# The transverse strain of TaNb3O8 (C2/m) as a function of strain along [100] under uniaxial stress: locating a target value

We look for the strain along [100] under uniaxial stress that brings the transverse strain of TaNb3O8 (C2/m) to 0.755 %, allowing a tolerance of 0.080 %. The calculations use MACE-MPA-0 in MACE. Calculations are available only at -2, -1, +1 and +2 %, so the answer has to be one of these settings.

The search opens with a run at +1 %, which gives -0.411 %.

The value so far is too low. Since a crystal that is stretched in one direction usually shrinks across it, the next setting to try is -1 %, which gives 0.410 %.

A linear estimate based on the last two results gives about -1.8 %. The closest setting available is -2 %, and there the result is 0.810 %.

With 0.810 % at -2 %, the target of 0.755 % is met, after three runs.